To find a volume per atom of 33.6 Å³, within 0.5 Å³, among 10 crystals that contain aluminium, we calculate the volume per atom of single candidates in turn, with PBE in SIESTA.

We start from the mean atomic mass of the candidates, known in advance and given in the following table.

| candidate | structure | mean atomic mass (u) |
|---|---|---|
| Al4As3P | I-42m | 45 |
| AlGa2In3Sb6 | P3m1 | 103 |
| Al7Co | P-6m2 | 31 |
| Al2PN | P3m1 | 25 |
| YAl2Ga2InN6 | Cm | 40 |
| Al3PN2 | I-4m2 | 23 |
| AlBi3O6 | R3 | 75 |
| AlGaInP3 | P3m1 | 51 |
| AlGaSbAs | Pm | 73 |
| GaAlAs2 | P-4m2 | 62 |

Earlier results for crystals that contain aluminium show that those with a higher mean atomic mass mostly have a larger volume per atom. We use this to guide the choice.

First we calculate AlGaSbAs and find 27.1 Å³.

We fall short of the target, so the next candidate is AlGa2In3Sb6, with a higher mean atomic mass of 103 u. Its result is 33.7 Å³.

This crystal meets the requirement, which completes the search.